**OsO2 (rutile): pressure required for a target Grüneisen parameter**

Search over the pressure for OsO2 (rutile), target Grüneisen parameter 0.656, tolerance 0.020. Method PET-OMAD-S, program UPET. Runs can be set up at 0, 2.5, 5 and 7.5 GPa. Intermediate settings are not possible.

At 0 GPa the first run gives 0.700. The starting setting was the end of the available range, and its value was too high. The search can move in one direction only. Next: 2.5 GPa, giving 0.585. Between 0 GPa and 2.5 GPa there is no further setting, and the target 0.656 lies between their results without either being within tolerance. Nearest result: 0.700, from 0 GPa. Estimated crossing by straight line: about 1.0 GPa.